For SiGe4Sn3 (P3m1), the biaxial strain in the (11-20) plane is sought that gives a mean nearest-neighbour distance of 2.4903 Å to within 0.0020 Å. Each setting is evaluated with GFN1-xTB in tblite 0.8.0. Because the runs were restricted to -3.6, -2.4, -1.2 and 0 %, intermediate settings are not considered here.

The search begins at 0 %, where the result is 2.5241 Å.

Given that stretching a crystal usually moves its atoms apart, and that the present value is too high, the setting -1.2 % follows. Its result is 2.5109 Å.

The last two runs, joined by a straight line, point to roughly -3.1 %. Since -3.6 % is the nearest setting available, it is calculated next and gives 2.4903 Å.

In total three runs were needed, as this result falls within the tolerance.

The following table collects every run described in this article, arranged in the sequence in which it was performed.

| strain (%) | mean nearest-neighbour distance (Å) |
|---|---|
| 0 | 2.5241 |
| -1.2 | 2.5109 |
| -3.6 | 2.4903 |